I am looking for the strain along [001] under uniaxial stress at which the minimum optical phonon frequency of SiO2 (rutile) comes to 213 cm⁻¹ (within 1 cm⁻¹), using non-SCC DFTB in DFTB+ 25.1. I have set up calculations at 0, +1.5, +3 and +4.5 % only. Settings between these values are not possible.

At 0 % I get 210 cm⁻¹. First run: extreme setting, value too low. Remaining settings lie on one side. Run at +1.5 % gives 213 cm⁻¹. Since this is within the tolerance, no further runs were needed.